The question is which of 11 crystals of space group C2/m that contain tellurium has a Young's modulus of 44.6 GPa, within 2.0 GPa. The Young's modulus is calculated for one candidate at a time with MACE-MPA-0 in MACE. From earlier calculations, the following values of volume per atom are available for the candidates:

```
candidate     volume per atom (Å³)
Sn4Te2SeS                    29.46
GeSnSb4Te8                   31.23
Cr2NiTe4                     22.99
Sn4TeSeS2                    27.63
In4TeSeO4                    19.53
CsRbCa2Y2Te6                 40.71
Ni2RhTe4                     21.46
MnPbTe2                      29.76
CdPbTe2                      31.97
GaIn2Te3                     29.37
SrCa2Te3                     34.51
```

For crystals of space group C2/m that contain tellurium, earlier results indicate that the Young's modulus is mostly lower when the volume per atom is larger. This trend was applied when selecting candidates. The first candidate is Sn4TeSeS2, for which 49.7 GPa is obtained. Too high a value is found, so the search moves to a larger volume per atom. For GaIn2Te3, with 29.37 Å³, 44.4 GPa is obtained. The search is complete at this point. The crystal sought is this one, found after two runs.